Out of 9 crystals of 5 elements, which one has a mean nearest-neighbour distance of 2.4335 Å within 0.0300 Å? Candidates are calculated one at a time with PBEsol in VASP to answer this.

Below are the candidates together with their mean atomic mass, which is known already.

```
candidate      structure  mean atomic mass (u)
GaCd2AgSe2S2        Fmm2                 78.06
Na2AlH4ClO4       P4/nmm                 14.70
TiNbAl3IrRu4        Amm2                 81.82
K2Li2HfTiN4        I-42m                 37.45
Mg3ZnSi2Ge2N8         P1                 28.24
La2Y2Sc3AlO12        P-4                 40.47
Al3Ga2InAs4P2         P1                 58.07
Y2Sc2AlInAs6        P2/m                 71.59
KLaHfRuO6          F-43m                 55.36
```

In earlier results for crystals of 5 elements, those with a higher mean atomic mass have mostly had a larger mean nearest-neighbour distance as well, and this guides the choice here.

TiNbAl3IrRu4 was calculated first and gives a mean nearest-neighbour distance of 2.5576 Å. The result is too high, so a crystal whose mean atomic mass is lower comes next. That is Y2Sc2AlInAs6 (71.59 u), which gives 2.7561 Å. For Y2Sc2AlInAs6 the value went the wrong way despite the rule of thumb, which shows that the mean atomic mass alone does not decide the outcome. Even so, the search goes on. As the result lies above the target, the search continues with KLaHfRuO6, where the mean atomic mass is lower at 55.36 u, and obtains 2.1338 Å. A straight line through the last two results puts the target at a mean atomic mass of about 63.18 u. Of the remaining candidates, Al3Ga2InAs4P2 comes closest at 58.07 u, and it gives 2.4179 Å. The result for Al3Ga2InAs4P2 is 2.4179 Å, close enough to 2.4335 Å, so the search stops there after four runs.